**Setting the mean nearest-neighbour distance of NbP (I4_1md) by share of Nb replaced by Ta**

The aim here is to find the share of Nb replaced by Ta at which NbP (I4_1md) has a mean nearest-neighbour distance of 2.5387 Å, give or take 0.0005 Å. Each run uses PBE in the unnamed code. For this, the options are 0, 25, 50, 75 and 100 %, with nothing outside that list.

We start at 100 %, which gives 2.5319 Å. Run one used an extreme setting, and its value was too low. That leaves settings on one side only, and 75 % comes next, giving 2.5336 Å. Right direction, but still short of the target. The next run is further along, at 25 %, and gives 2.5384 Å. This is close enough to 2.5387 Å, and the search ends.